The thickness of a hydrogen-capped film with (110) faces that brings SiGe (zinc blende) to the wanted electron affinity

I search for the thickness of a hydrogen-capped film with (110) faces that gives SiGe (zinc blende) an electron affinity of 3.267 eV, within 0.020 eV. The runs use HSE06@PBE in GPAW 26.7.0. For the structures, I rely on relaxations done with PBEsol before the present calculations. The available runs cover 5.9, 9.8, 13.7 and 17.6 Å, with nothing in between.

At 5.9 Å, the first run comes out at 2.884 eV.
A value below the target came from the very first run, which used an extreme setting. Only the settings on the opposite side are left, and 9.8 Å is tried next, giving 3.163 eV.
Since the last step goes the right way without getting there, I try 17.6 Å, further on, and get 3.329 eV.
Since the runs at 9.8 Å and 17.6 Å bracket the target, I run 13.7 Å in between and get 3.267 eV.
That is within the tolerance, and the search stops here.